For HfSiO4 (Cmmm), the biaxial strain in the (100) plane was sought at which the band gap equals 1.76 eV, within 0.01 eV. The answer was obtained from PBE calculations in FLEUR. Runs can only be carried out at the following settings: -2.4, -1.2, 0, +1.2 and +2.4 %.

At 0 %, the first run gave 1.87 eV.

Too high a value was obtained, and one run does not show which way to go. A second run at -2.4 % gave 1.76 eV. With this result the target of 1.76 eV is reached within the tolerance, and the search was ended after two runs.